Calculations with SevenNet-l3i5, carried out in SevenNet for one candidate after another, are used to find which of 10 crystals that contain zirconium has a formation energy of -3.08 eV/atom within 0.07 eV/atom.

Each candidate has a mean nearest-neighbour distance known from earlier calculations. These values appear in the following table.

```
candidate,structure,mean nearest-neighbour distance (Å)
ZrSe2,Pca2_1,2.688
ZrTi3Se8,P-4m2,2.535
ZrHfPb2O6,P4mm,2.148
Zr2HfTaO8,Amm2,2.069
ZrSi3O8,C2/m,1.824
Zr4H7O,P-43m,2.111
ZrTi2V2N5,Immm,2.086
Zr3VMo2N6,P3m1,2.208
ZrTaNb2N4,P3m1,2.224
ZrHfGe2O8,I-4,1.853
```

Among crystals that contain zirconium, a larger mean nearest-neighbour distance has mostly gone together with a higher formation energy in earlier results, and the search makes use of this.

A first calculation, for ZrHfPb2O6, yields a formation energy of -2.50 eV/atom.

The result lies above the target. The next candidate therefore has a smaller mean nearest-neighbour distance, namely Zr2HfTaO8 at 2.069 Å, and gives -3.11 eV/atom.

The crystal sought is therefore this one, found within the tolerance of the target after two runs.